At which pressure does MgZnSe2 (P6_3mc) reach a lattice parameter a of 4.0213 Å, within 0.0070 Å? We answer that by running MACE-MPA-0+D3(BJ) calculations in MACE 0.3.16. We can only run it at 0, 2, 4 and 8 GPa, so those are the settings to pick from.

At 0 GPa, the result is 4.1069 Å.

So far the result is too high. The physics helps here: pressure usually shortens the lattice parameters. Following that, we pick 4 GPa, which comes out at 4.0245 Å.

That lands inside the tolerance around the target of 4.0213 Å, so we stop.